This entry records a search among 8 crystals that contain bismuth for one with a minimum direct gap of 4.468 eV, to within 0.100 eV. Candidates are calculated one after another using GLLB-SC in GPAW. The geometries were not relaxed in these calculations but taken from an earlier relaxation with LDA.

For all candidates, the mean atomic mass is available in advance. The values are as follows.

```
candidate  structure  mean atomic mass (u)
NaBiS2      I4_1/amd                  74.0
Li2NbBiO6         R3                  41.2
CuBiSeO       P4/nmm                  91.9
BaMg2Bi2       P-3m1                 120.8
BaCa2Bi2       P-3m1                 127.1
NaTi2BiO6       P4mm                  42.4
TlBiTeSe         R3m                 155.0
ScAl2BiO6      I-42m                  40.4
```

For crystals that contain bismuth, previous results indicate that the minimum direct gap is mostly smaller when the mean atomic mass is higher. This is used to order the candidates. First, CuBiSeO was calculated, giving 1.855 eV. Too low. Following the rule of thumb, ScAl2BiO6 was chosen next for its lower mean atomic mass of 40.4 u, and it gave 4.955 eV. Drawing a straight line through the previous two results pointed to a mean atomic mass of about 48.5 u. Among those left, NaTi2BiO6 (42.4 u) was closest. Its result was 4.513 eV. The result matches the target of 4.468 eV, so this is the crystal that was looked for. The search took three runs.